Which of 8 crystals of three elements reaches a density of states at the Fermi level of 0.209 states/eV per atom, within 0.030 states/eV per atom? To answer this, I computed the density of states at the Fermi level of one candidate at a time with rev-vdW-DF2 in Quantum ESPRESSO.

The following table gives the previously calculated mean nearest-neighbour distance for each candidate.

| candidate | structure | mean nearest-neighbour distance (Å) |
|---|---|---|
| WSbI | P-6m2 | 2.81 |
| CdGeTe2 | I4/mcm | 2.92 |
| CdGeSe2 | I4/mcm | 2.78 |
| TiAlW | P-6m2 | 2.63 |
| ZnCdO2 | P4/mmm | 2.12 |
| NbAlW | P-6m2 | 2.68 |
| WAsI | P-6m2 | 2.69 |
| TaAlW | P-6m2 | 2.68 |

The choice of candidates was guided by earlier results for crystals of three elements, in which a larger mean nearest-neighbour distance was mostly accompanied by a higher density of states at the Fermi level.

The search opened with WSbI, which yielded 0.916 states/eV per atom.

The result lies above the target, which calls for a smaller mean nearest-neighbour distance. I took ZnCdO2, at 2.12 Å, and its calculation gave 0.096 states/eV per atom.

The value falls short of the target. I therefore chose a candidate with a larger mean nearest-neighbour distance, namely NbAlW (2.68 Å), and obtained 0.671 states/eV per atom.

The value exceeds the target. I therefore chose a candidate with a smaller mean nearest-neighbour distance, namely TiAlW (2.63 Å), and obtained 0.443 states/eV per atom.

The search did not yield a crystal with the target value of 0.209 states/eV per atom. From the trend in my results and the rule I followed, the mean nearest-neighbour distance of such a crystal should lie between 2.12 Å and 2.63 Å, but no candidate that I have not yet computed falls there. The closest was ZnCdO2, with 0.096 states/eV per atom.